The task is to find, among 12 crystals that contain barium, one with a transverse speed of sound of 1.4 km/s, give or take 0.1 km/s. Each candidate is calculated in turn with PET-OMat-S in UPET.

The following table lists the known mean atomic mass of each candidate:

| candidate | mean atomic mass (u) |
|---|---|
| BaCaMg4P4 (P2/m) | 40 |
| Ba4Se3S (Pm-3m) | 102 |
| BaSrPCl (P4/mmm) | 73 |
| BaSrHf2O6 (Fm-3m) | 68 |
| Ba2TaAlO6 (Fm-3m) | 58 |
| BaCuGe3 (I4mm) | 84 |
| BaSr3Pb4 (Cm) | 154 |
| Ba2PI (R-3m) | 108 |
| Ba2NbFeO6 (P4/mmm) | 52 |
| BaAg2Se2 (I4/mmm) | 102 |
| BaClF (P4/nmm) | 64 |
| BaHg (CsCl type) | 169 |

Among crystals that contain barium, a higher mean atomic mass usually goes with a lower transverse speed of sound. The search uses this as a guide.

We start with BaClF. The calculation gives 2.0 km/s. That is too high, so the next candidate should have a higher mean atomic mass. The choice is BaCuGe3, whose mean atomic mass is 84 u. It gives 2.1 km/s. The guide misleads here. The result for BaCuGe3 moved away from the target, showing that the mean atomic mass is not everything. We keep going. Since the value was too high, Ba4Se3S was calculated next, its mean atomic mass of 102 u being higher. The result was 2.2 km/s. With Ba4Se3S, the value went the wrong way. The mean atomic mass clearly does not tell the whole story. We continue. Since the value is too high, the next candidate has a higher mean atomic mass: BaSr3Pb4 with 154 u, giving 1.4 km/s. That makes this crystal the answer. It took four runs to find it.